### A search over biaxial strain in the (11-20) plane for a chosen mean nearest-neighbour distance of AlBP2 (R3m)

This search concerned the biaxial strain in the (11-20) plane needed for AlBP2 (R3m) to reach a mean nearest-neighbour distance of 2.089 Å, within 0.001 Å. The mean nearest-neighbour distance was calculated with PBE, using SIESTA 5.4.2. Only the settings -1.5, -1, -0.5 and 0 % were available for the runs.

The first value obtained, at 0 %, was 2.104 Å. The value so far was too high. Since stretching a crystal usually moves its atoms apart, the next run used -1 %, which gave 2.089 Å. This was within the tolerance, and the search ended there.